Among crystals of four elements, a crystal with the wanted longitudinal speed of sound

We want to find which of 12 crystals of four elements has a longitudinal speed of sound of 6.1 km/s, within 0.1 km/s. We calculate the longitudinal speed of sound for one candidate at a time with r2SCAN in the unnamed code. Each candidate comes with a known mean atomic mass, listed in the table below.

```
candidate	structure	mean atomic mass (u)
Ba2LiRuO6	Fm-3m	47.9
Mg2CdHg3O6	C2/m	71.6
GaAgPtRu	F-43m	118.4
Al5Ga3As4P4	Cm	48.0
Al5Ga3As4N4	Cm	43.7
Nb3AgPtW3	Pmmm	141.6
Ba2GaSbO6	P4/mmm	56.2
Zn2AlAgTe4	I-42m	97.0
Mg2ZnCdO4	P4/mmm	36.3
FeCu3Se2S2	Cmm2	58.6
HfPtRuSi2	I-4m2	106.2
YAg2B2C	I4/mmm	56.4
```

Earlier results show a trend for crystals of four elements. When their mean atomic mass is higher, their longitudinal speed of sound is mostly lower, so I let this guide the choice.

For the first candidate, Mg2ZnCdO4, we obtain 7.0 km/s.

Since the last value is too high, the next candidate is FeCu3Se2S2, with a higher mean atomic mass of 58.6 u. We obtain 3.7 km/s.

From a linear estimate based on the last two results, we expect the target near a mean atomic mass of 42.4 u. The nearest remaining candidate is Al5Ga3As4N4, at 43.7 u, which yields 6.1 km/s.

This matches 6.1 km/s within the tolerance, so the search ends here after three runs.